Finding the pressure that gives Pb6Se5S (C2/m) its wanted lattice parameter c

The aim is to find the pressure at which Pb6Se5S (C2/m) attains a lattice parameter c of 7.477 Å, to within 0.009 Å. Calculations with PBE in VASP 6.6.1 provide the answer. We restrict the runs to 0, 1, 2 and 4 GPa, and no intermediate settings are computed.

Starting at 1 GPa, we find 7.524 Å. The current result is too high, and pressure usually shortens the lattice parameters. The next run therefore uses 4 GPa and yields 7.395 Å. A linear estimate places the target at about 2.1 GPa. Taking the nearest available setting, 2 GPa, we obtain 7.479 Å. This meets the target of 7.477 Å within the tolerance, so no further runs are needed.